We searched for the biaxial strain in the (001) plane that brought the mean nearest-neighbour distance of PbF2 (Pnma) to 2.419 Å, to within 0.001 Å, using PET-OMAD-S calculations in UPET. Only a fixed set of settings was available for the simulations: 0, +1.2, +2.4 and +3.6 %.

The initial run was made at 0 % and gave 2.439 Å.
The first run had used the setting at one end of the range, and its value came out too high. That left only settings on one side, so the next run used +1.2 %, which gave 2.429 Å.
A straight line through the last two runs reached the target at about +2.4 %. The nearest available setting was +2.4 %, which gave 2.421 Å.
Since the last step had not gone far enough, a run at +3.6 % followed. It gave 2.416 Å.
In the end the target of 2.419 Å was bracketed but not met. The results for the neighbouring settings +2.4 % and +3.6 % both fell outside the tolerance, with +2.4 % nearer at 2.421 Å. Joining them with a straight line gave an estimate of about +2.9 % for the point where the target would be reached.